This search goes through 8 crystals of space group P4/mmm that contain nitrogen looking for a maximum zone-centre phonon frequency without LO shift of 266 cm⁻¹ within 9 cm⁻¹. The maximum zone-centre phonon frequency without LO shift of each candidate comes from a separate optB88-vdW calculation in SIESTA 5.4.2.

Each candidate's mean nearest-neighbour distance is known from previous calculations and is listed below.

| candidate | mean nearest-neighbour distance (Å) |
|---|---|
| Li2PbAsN | 2.3379 |
| La2PN | 2.8668 |
| ZrTiCN | 2.2421 |
| TiMoCN | 2.1540 |
| ZrHfN2 | 2.2887 |
| HfGeN2 | 2.2952 |
| HfTiCN | 2.2252 |
| ScInN2 | 2.3067 |

Among crystals of space group P4/mmm that contain nitrogen, a larger mean nearest-neighbour distance has mostly gone with a lower maximum zone-centre phonon frequency without LO shift in earlier results, and the search uses this to choose candidates.

To begin, we calculate HfTiCN and obtain 634 cm⁻¹. Too high, so we pick a candidate with a larger mean nearest-neighbour distance. La2PN has 2.8668 Å and gives 265 cm⁻¹. This is the crystal we were looking for, and the search ends here.